At which strain along [1-100] under uniaxial stress does Zn2CdS3 (P3m1) reach a band gap of 1.59 eV, within 0.01 eV? Runs with RPBE in VASP 6.6.1 answer this. The crystal structures used here had been relaxed with r2SCAN. Runs are possible only at -3.6, -2.4, -1.2 and 0 %.

At −2.4 % the result is 1.54 eV.

The value is below target. To find the direction, a second run at 0 % gives 1.62 eV.

The last two runs put the target at about −0.9 % on a straight line. The closest setting, −1.2 %, gives 1.58 eV.

At −1.2 % the result, 1.58 eV, meets the target of 1.59 eV.

All runs described above are listed below in the order they were made.

```
strain (%)  band gap (eV)
−2.4                 1.54
0                    1.62
−1.2                 1.58
```